Calculations with MACE-MPA-0+D3(BJ) in MACE were run on 12 crystals that contain tin, one at a time, to find one whose bulk modulus reached 51.43 GPa within 5.00 GPa.

Earlier calculations had given the volume per atom for every candidate. These values are listed below.

```
candidate            volume per atom (Å³)
Sr2ZrSnO6 (P4/m)                     13.8
GeSnO3 (R32)                         12.6
TiSn2SeS5 (P3m1)                     21.7
VSnS4 (P3m1)                         19.7
HfSnSe2S2 (Pm)                       23.8
TiSnSe2S2 (P3m1)                     22.3
MgSn5O6 (Pm)                         18.0
Ba3Zr2SnO9 (P4/mmm)                  14.9
Ge2SnS2O4 (P1)                       17.6
GeSn3Se8 (P2/m)                      24.7
GeSn3Se3S5 (Pm)                      22.7
Hf2Sn2Se3S5 (Cm)                     23.1
```

Guide for the choice: in earlier results for crystals that contain tin, those with a larger volume per atom mostly had a lower bulk modulus.

Started with VSnS4, which gave 45.17 GPa.

The last result was below the target. Next was MgSn5O6, chosen for its smaller volume per atom of 18.0 Å³, and it gave 49.29 GPa.

That matched the target of 51.43 GPa within the tolerance, and the search among crystals stopped here.